We look for the strain along [100] under uniaxial stress that gives NaLaScNbO6 (C2/m) a density of 5.12 g/cm³, within 0.01 g/cm³. Each run is an r2SCAN calculation in VASP 6.6.1. Runs were possible at a fixed set of settings only. These were 0, +1, +2 and +3 %.

A first calculation at 0 % gives 5.15 g/cm³.

It is known that stretching a crystal usually lowers its density. With the value too high, the search turns to +1 %. The result there is 5.12 g/cm³.

This is close enough to the target of 5.12 g/cm³. The search stops after two runs.